## The band gap of Li2CdSnS4 (Pmn2_1) as a function of biaxial strain in the (010) plane

We search for the biaxial strain in the (010) plane that brings the band gap of Li2CdSnS4 (Pmn2_1) to 2.238 eV, with a tolerance of 0.020 eV. Each run uses r2SCAN in VASP 6.6.1. The choice of settings is limited to -1.5, 0, +1.5 and +3 %.

Starting at 0 % gives 2.497 eV. Since the value is too high and the direction is unknown, we try +3 %. This gives 2.225 eV. The deviation from the target of 2.238 eV is within the tolerance, so no further runs are needed. An interpolation between the runs places exactly 2.238 eV at about +2.86 %.